Search over strain along [0001] under uniaxial stress for InP (wurtzite), target minimum direct gap 1.49 eV within 0.03 eV, using GLLB-SC in GPAW 26.7.0. All structures had been relaxed with PBEsol before these calculations. The settings are limited to 0, +1.2, +2.4 and +3.6 %.

Start at 0 %, giving 1.55 eV.

Since the first run already sat at an end of the range and came out too high, the search can only move the other way. +2.4 % gives 1.29 eV.

Between 0 % and +2.4 % the target is crossed. Next +1.2 %, giving 1.42 eV.

Between 0 % and +1.2 % the result crosses the target of 1.49 eV, but both miss the tolerance, and there is no setting between them. Best result: 1.55 eV, for 0 %. A straight line between the two reaches the target near +0.6 %.

The table lists each run in sequence.

```
strain (%)  minimum direct gap (eV)
0                              1.55
2.4                            1.29
1.2                            1.42
```